## Search over biaxial strain in the (0001) plane for a target density of MoP (NiAs type)

Target: a density of 7.25 g/cm³ (within 0.01 g/cm³) for MoP (NiAs type). The biaxial strain in the (0001) plane is varied and each setting is calculated with LDA in CP2K 2026.2. The entries for this crystal cover 0, +1, +2 and +3 % and no other settings.

First run: 0 %, giving 7.54 g/cm³. The current result is too high, and stretching a crystal usually lowers its density. The search therefore moves to +1 %. This gives 7.44 g/cm³. A linear estimate through the last two points gives about +2.9 %, so the next run is at +3 %. It yields 7.25 g/cm³. The result lies within the tolerance, and the search stops here.